**Screening crystals that contain magnesium by their volume per atom**

Our question is which of 13 crystals that contain magnesium has a volume per atom equal to 26.036 Å³, within a tolerance of 0.800 Å³. We answer it by calculating one candidate at a time, with SCAN in VASP.

To guide the search we use the mean atomic mass, which is known for each candidate and shown in the following table.

| candidate | structure | mean atomic mass (u) |
|---|---|---|
| Mg2TeSe | P-4m2 | 64 |
| MgBeC4 | Cmmm | 14 |
| Mg2BeCd2HgSe6 | Pm | 80 |
| NaMg14Ta | P-6m2 | 34 |
| MgHgS2 | I-42d | 72 |
| MgBi2O6 | P-42_1m | 60 |
| MgZrO3 | P4mm | 33 |
| Mg4SiGeO8 | F-43m | 23 |
| Mg3HgO4 | Cmmm | 42 |
| CaMg2Se3 | P-3m1 | 54 |
| CaMgCo4S8 | F-43m | 40 |
| MgAgAuSn | F-43m | 112 |
| MgCd2Te3 | P3m1 | 105 |

For crystals that contain magnesium, earlier results suggest a simple rule: where the mean atomic mass is higher, the volume per atom is mostly larger as well. We let this rule guide the search.

A first calculation is made for Mg4SiGeO8. The result is 9.615 Å³. Because this is too low, the next run is for Mg2BeCd2HgSe6, a crystal with a higher mean atomic mass (80 u). It yields 25.655 Å³. Its value matches the target of 26.036 Å³ within the tolerance, so this crystal is the one we sought.